## How the density of CuSnO2 (P4mm) responds to biaxial strain in the (001) plane

At which biaxial strain in the (001) plane does CuSnO2 (P4mm) have a density of 5.56 g/cm³, to within 0.01 g/cm³? We address this with rev-vdW-DF2 calculations in CP2K. Calculations could be carried out at -3.6, -2.4, -1.2 and 0 % and at no other settings.

The starting point is 0 %. It gives 5.53 g/cm³. The result so far is too low. It is known that stretching a crystal usually lowers its density. The next run therefore uses −1.2 %. It gives 5.54 g/cm³. The last two runs suggest, on a straight line, a setting of about −3.6 %. The closest available choice is −3.6 %, which gives 5.65 g/cm³. Since the target falls between the values at −3.6 % and −1.2 %, we run at −2.4 %. This gives 5.61 g/cm³. Neither −2.4 % nor −1.2 % gives a result within the tolerance. Their results lie on opposite sides of the target of 5.56 g/cm³. The closest value is 5.54 g/cm³, from −1.2 %. Linear interpolation between them gives approximately −1.5 %.